# Matching a wanted elastic constant C11 within a set of crystals that contain oxygen

Among 11 crystals that contain oxygen, we look for one whose elastic constant C11 is 79.46 GPa, to within 10.00 GPa. Each candidate is calculated separately with WC, using Quantum ESPRESSO. For reference, we list the mean nearest-neighbour distance of each candidate. These values come from earlier calculations.

```
candidate                  mean nearest-neighbour distance (Å)
TiGeO3 (cubic perovskite)                                2.081
KAlO2 (Fd-3m)                                            2.135
SiO2 (P3_121)                                            1.622
SrTiO3 (cubic perovskite)                                2.110
Ag2O (Pn-3m)                                             2.039
RbAlO2 (Fd-3m)                                           2.143
Au2O (Pn-3m)                                             2.032
SrZrO3 (cubic perovskite)                                2.239
SrHfO3 (cubic perovskite)                                2.226
CsAlO2 (Fd-3m)                                           2.161
SrSnO3 (cubic perovskite)                                2.201
```

For crystals that contain oxygen, earlier results suggest a simple trend: the mean nearest-neighbour distance and the elastic constant C11 tend to rise together, so a larger mean nearest-neighbour distance mostly means a higher elastic constant C11. We let this trend guide the search. For KAlO2, the first crystal we calculate, the elastic constant C11 is 111.55 GPa. This is too high, so we turn to a crystal with a smaller mean nearest-neighbour distance: TiGeO3, whose mean nearest-neighbour distance is 2.081 Å. It gives 344.17 GPa. With TiGeO3, the value moved away from the target rather than towards it. The mean nearest-neighbour distance alone does not settle the question, so the search continues. Since the value is too high, the next candidate should have a smaller mean nearest-neighbour distance. We take SiO2, with 1.622 Å, which gives 72.77 GPa. With this, the target of 79.46 GPa is met, and the search among the crystals ends.